This section searches 16 crystals of four elements for a Young's modulus of 236.53 GPa ± 10.00 GPa. Calculations use PW91 in SIESTA, one candidate at a time.

Earlier calculations give the following volume per atom for each candidate.

| candidate | volume per atom (Å³) |
|---|---|
| AlIn2SbAs2 (I-4m2) | 29.7 |
| CsRbZrF6 (P3m1) | 18.7 |
| Ba3In2Cl2O5 (I4/mmm) | 19.7 |
| MgCdAsCl (P-6m2) | 26.5 |
| TiWCN (R3m) | 10.3 |
| Cd3TeSeS (P3m1) | 30.6 |
| SrTi2PbO6 (Fm-3m) | 12.3 |
| AlIn3BiAs3 (Amm2) | 30.7 |
| Cd4PTe2Br (Pmm2) | 33.7 |
| Ba2ZrHfO6 (P4/mmm) | 15.0 |
| ScV2BrN2 (P-6m2) | 13.2 |
| YAlIn2N4 (Cmmm) | 12.5 |
| Ag2ReTcO8 (I-4) | 14.1 |
| KHfPBr2 (P-6m2) | 31.4 |
| Cs2CaHgF6 (Fm-3m) | 19.5 |
| Ti2Pt2SiGe (P-4m2) | 17.6 |

In earlier results for crystals of four elements, volume per atom and Young's modulus mostly move in opposite directions: a larger volume per atom means a lower Young's modulus. This informs which candidate is tried. The search starts with Cs2CaHgF6, which gives 58.17 GPa. The result falls short of the target. The next choice, TiWCN, has a smaller volume per atom of 10.3 Å³ and gives 421.81 GPa. A straight line through the last two results puts the target at a volume per atom of about 15.0 Å³. Of the candidates left, Ba2ZrHfO6 comes nearest, at 15.0 Å³, and it gives 243.36 GPa. This is the crystal being searched for, and the search ends.